# Picking one of the crystals of space group I-42m by its formation energy

Question: which of 8 crystals of space group I-42m reaches a formation energy of -0.4003 eV/atom, within 0.1000 eV/atom? Candidates are taken one by one and calculated with MACE-MPA-0 in MACE. Here are the mean nearest-neighbour distances of all candidates, taken from earlier calculations.

| candidate | mean nearest-neighbour distance (Å) |
|---|---|
| ZnCd3S4 | 2.45 |
| Zr3TiO8 | 2.00 |
| ZnAu2SnS4 | 2.43 |
| ZnIn2Se4 | 2.55 |
| Zn2GaCuTe4 | 2.64 |
| Pd4SeO3 | 2.14 |
| ZrTi2PbO6 | 2.10 |
| SrMgTi2O6 | 2.05 |

Earlier results for crystals of space group I-42m show that those with a larger mean nearest-neighbour distance mostly have a higher formation energy. This guides the choice of the next candidate. Candidate 1 is SrMgTi2O6. The calculation gives -3.0742 eV/atom. Since the value lies below the target, we take ZnIn2Se4, whose mean nearest-neighbour distance is larger at 2.55 Å. Its result is -0.6116 eV/atom. A linear estimate through the last two points gives a mean nearest-neighbour distance of about 2.59 Å. The remaining crystal closest to that is Zn2GaCuTe4, at 2.64 Å. It comes out at -0.4018 eV/atom. This crystal is the one that was looked for, so the search stops here.